Finding a crystal with a given work function among films that contain tin

There are 9 films that contain tin to choose from. The aim is a work function of 4.25 eV, within 0.04 eV. Candidates are calculated one after the other with PBE in VASP 6.6.1. Each candidate's mean nearest-neighbour distance is available from earlier calculations. These values appear in the table that follows.

| candidate | crystal structure | film | mean nearest-neighbour distance (Å) |
|---|---|---|---|
| SnTe(110) | rock salt | 11.3 Å | 3.09 |
| CuSn4(110) | Ccce | 11.4 Å | 2.70 |
| CdAg2Sn(010) | P2_1/m | 9.6 Å | 2.97 |
| CuAuSnSb(10-10) | – | 8 Å, Sb at the surface | 2.66 |
| AgSnSe2(11-20) | R-3m | 4.1 Å | 2.63 |
| Cd3Sn3Sb4P2(11-20) | – | 7 Å, P at the surface | 2.68 |
| SnPbTeS(100) | Pmmn | 6.5 Å | 2.87 |
| ZnAg2SnO4(010) | C2/m | 4.8 Å | 2.01 |
| Ca2ZnSn(010) | Amm2 | 8.7 Å | 2.93 |

Earlier results suggest a rule that holds for films that contain tin. Where the mean nearest-neighbour distance is larger, the work function is mostly smaller. We follow this rule in choosing candidates.

The first candidate is Ca2ZnSn(010). Its work function comes out as 3.06 eV.

The result lies below the target. We therefore turn to a crystal with a smaller mean nearest-neighbour distance: AgSnSe2(11-20), at 2.63 Å. Its value is 5.06 eV.

A straight line through the two latest results suggests a mean nearest-neighbour distance of about 2.75 Å. Since CuSn4(110) lies nearest, at 2.70 Å, it is calculated next. The value is 4.14 eV.

Drawing a straight line through the last two points, we expect the target at a mean nearest-neighbour distance of roughly 2.69 Å. We take Cd3Sn3Sb4P2(11-20) (2.68 Å), the nearest remaining. The result is 4.80 eV.

The search ends here without a match. The results so far, together with the rule that guided the search, place the wanted crystal at a mean nearest-neighbour distance between 2.68 Å and 2.70 Å. None of the untried candidates lies in that range. The closest result was that of CuSn4(110), at 4.14 eV.